## Locating the share of Ga replaced by Ti that yields a desired density for AlGa3O6 (R3)

We determine the share of Ga replaced by Ti at which AlGa3O6 (R3) attains a density of 5.85 g/cm³ to within 0.07 g/cm³, using PBEsol in Quantum ESPRESSO. Calculations are available only at 0, 33.3, 66.7 and 100 %.

The first run, at 33.3 %, gives 5.33 g/cm³. Too low, but a single point leaves the direction open, so a second run follows at 100 %. It yields 4.51 g/cm³. The last step went the wrong way, so 0 %, on the other side, is next. It gives 5.85 g/cm³. The result is close enough to the target of 5.85 g/cm³, so no further runs are needed.